Objective: an in-plane stress of -4.444 GPa ± 0.700 GPa for SrFeCO2 (P4/mmm), reached by adjusting the biaxial strain in the (100) plane. Method: PBEsol, run in GPAW 26.7.0. No settings other than -2.4, -1.2, +1.2 and +2.4 % can be run.

The first run, at +1.2 %, gives 3.330 GPa. The result so far is too high, and more stretching needs more tensile stress. On that basis the search continues with -2.4 %, which returns -8.317 GPa. A straight line through the two latest points meets the target near -1.2 %, so -1.2 % is chosen. Result: -3.966 GPa. This is within tolerance of the target, and the search ends.